Which share of Ni replaced by Pt brings the density of Ni8Si7Ge (Pm) to 12.32 g/cm³, within 0.20 g/cm³? The answer is sought with PBE in the unnamed code. Calculations are available only at the following settings: 0, 37.5, 62.5, 87.5 and 100 %.

At 87.5 %, the result is 11.57 g/cm³. The value is below the target, but the direction is not yet known, so we try 37.5 %. This gives 8.73 g/cm³. The last step went the wrong way, so 100 %, on the other side, comes next. It gives 12.19 g/cm³. The result is close enough to the target of 12.32 g/cm³, and the search stops here.